At which biaxial strain in the (0001) plane does the density of CoNi2Cu2 (R3m) come to 8.995 g/cm³, within 0.010 g/cm³? We answer this with MACE-MPA-0 calculations in MACE. Runs are available at -1.5, -1, -0.5 and 0 % and at no other setting.

We start at 0 % and obtain 8.922 g/cm³. With the value too low, the study turns to the side that the physics favours, because stretching a crystal usually lowers its density. It runs −0.5 % and obtains 8.988 g/cm³. At −0.5 %, we obtain 8.988 g/cm³, within the tolerance of the target, after two runs.